For BiSbTe2Se (single layer), the biaxial strain in its plane is to be found at which the effective hole mass comes to 0.237 mₑ ± 0.010 mₑ. Each setting is calculated with PBEsol in Quantum ESPRESSO. Within this protocol, a run can be made at each of -3, 0, +1.5 and +3 %, and at no setting outside this list.

The first run, at 0 %, gives 0.276 mₑ. The value lies above the target, and a single point does not tell the direction, so we try −3 % next and obtain 0.244 mₑ. The result lies close enough to the target of 0.237 mₑ, and the search stops after two runs.